The isotropic strain at which ZnTe (zinc blende) reaches the wanted shortest interatomic distance

We looked for the isotropic strain that brings the shortest interatomic distance of ZnTe (zinc blende) to 2.713 Å, with a tolerance of 0.005 Å, using PBE in the unnamed plane-wave code. Only the settings -2.09, -1.97, -1.38, 0 and +1.34 % were possible for the runs.

We started at 0 % and got 2.675 Å. Since stretching the lattice lengthens the bonds and our value was too low, it made sense to try +1.34 % next. That run gave 2.712 Å. This is close enough to 2.713 Å, and we are done after two runs.